Question: at what strain along [100] under uniaxial stress is the uniaxial stress of Ni3Sn2Bi2 (Cm) equal to 1.9 GPa, within 0.2 GPa? Method: PBE calculations with CP2K 2026.2. Only the settings -2, -1, +1 and +2 % are available for runs.

The search begins at -2 %, which gives -2.1 GPa.

The current value is too low. Since more stretching needs more tensile stress, we choose -1 %, and the result is -1.0 GPa.

A linear estimate from the last two runs points to about +1.6 %, so we run at +2 %, the closest setting, and get 1.8 GPa.

That is close enough to 1.9 GPa, so we stop.

All runs described so far are collected in the following table in the order of calculation.

| strain (%) | uniaxial stress (GPa) |
|---|---|
| -2 | -2.1 |
| -1 | -1.0 |
| 2 | 1.8 |